Screening of films that contain selenium by ionisation energy

Which of 9 films that contain selenium has an ionisation energy of 4.63 eV, within 0.04 eV? The ionisation energy is calculated with PBEsol in ABINIT 10.8.3, one candidate at a time. The mean nearest-neighbour distance of each candidate, taken from earlier calculations, is listed below.

```
candidate,crystal structure,film,mean nearest-neighbour distance (Å)
Zn5Se3S2(110),–,"10 Å, S at the surface",2.34
ZnSe(110),–,"10 Å, Se at the surface",2.40
Mg3Te2Se(110),–,"12 Å, Se at the surface",2.73
Li2Se(111),antifluorite,3.4 Å,2.54
Ti3Se2O4(001),–,"7 Å, Se at the surface",2.03
Zn2TeSe(110),–,"8 Å, Te at the surface",2.43
Zn5Se3O2(110),–,"10 Å, O at the surface",2.17
Zn2SeO(110),–,"8 Å, O at the surface",2.09
Zn2SeS(110),–,"8 Å, S at the surface",2.32
```

Among films that contain selenium, earlier results indicate that a larger mean nearest-neighbour distance mostly goes with a lower ionisation energy. The choice of candidates was guided by this.

1. First run, Ti3Se2O4(001): ionisation energy 6.20 eV.
2. Too high. Next is Mg3Te2Se(110), whose mean nearest-neighbour distance is larger (2.73 Å). Result: 4.63 eV.

The crystal sought is therefore this one. No further candidates were examined.